The question for AlBPN (P3m1) is which biaxial strain in the (0001) plane gives a minimum direct gap of 1.31 eV within 0.01 eV. Runs with PBE in FLEUR settle it. Structures used here come from earlier relaxations with PBEsol. The available runs cover 0, +0.8, +1.6 and +2.4 % and no other settings.

A first run at 0 % yields 1.34 eV.

Run one was made at the edge of the available settings. Its value was too high, which leaves settings on one side only. Setting +0.8 % comes next and gives 1.32 eV.

That meets the target of 1.31 eV within the tolerance. The search ends after two runs.